Finding the biaxial strain in the (110) plane that gives C (diamond) the wanted electronic permittivity

For C (diamond), I searched for the biaxial strain in the (110) plane that gives an electronic permittivity of 5.909, within 0.010. The runs used r2SCAN in the unnamed plane-wave code. Any run would have to use one of -3, -1.5, 0, +1.5 and +3 %.

Starting at 0 %, I got 5.779.

That is too low. One run doesn't show which way to go, so I made a second one at -3 %. It gives 5.712.

The last step moved the result away from the target. +3 %, on the opposite side, gives 5.909.

That result meets the target within the tolerance. No further runs are needed.